Screening films that contain indium for a given electron affinity

Among 13 films that contain indium, I searched for one whose electron affinity equals 4.990 eV to within 0.060 eV, using LDA calculations in GPAW 26.7.0, one candidate at a time. I took the geometries from a prior relaxation with PBEsol.

Earlier calculations provide the band gap for each candidate, as listed in the following table.

| candidate | crystal structure | film | band gap (eV) |
|---|---|---|---|
| InAlN2(110) | I-42d | 10.0 Å | 1.01 |
| InAs(110) | zinc blende | 6.4 Å | 0.37 |
| InBSb2(11-20) | P3m1 | 4.0 Å | 0.66 |
| AlGaInAs3(11-20) | P3m1 | 8.2 Å | 1.04 |
| CsInSe3(010) | P2_1/c | 11.8 Å | 1.50 |
| InN(10-10) | – | 12 Å, In at the surface | 0.28 |
| InI(010) | Cmcm | 18.7 Å | 1.25 |
| Ga2In2Sb3As(11-20) | – | 9 Å, As at the surface | 1.05 |
| Al3InAs4(010) | Cm | 6.1 Å | 0.33 |
| In3SbP2(100) | I-4m2 | 8.6 Å | 0.60 |
| Ga2InP3(100) | I-4m2 | 3.9 Å | 1.51 |
| Ga4InAs2P3(010) | Cm | 7.9 Å | 1.03 |
| In2CS(11-20) | R3m | 5.7 Å | 0.37 |

To choose among the candidates, I relied on earlier results for films that contain indium: in these, the electron affinity is mostly smaller where the band gap is larger.

The electron affinity of Ga2In2Sb3As(11-20), the first candidate, is 3.950 eV.

Because this is too low, I picked InN(10-10) next, with a smaller band gap (0.28 eV). The calculation yields 5.252 eV.

Since the result exceeds the target, the next candidate has a larger band gap. I took In3SbP2(100) (0.60 eV) and obtained 4.298 eV.

To raise the result, I turned to Al3InAs4(010), which has a smaller band gap of 0.33 eV. Its result is 5.027 eV.

The search therefore ends here, with this crystal as the one sought.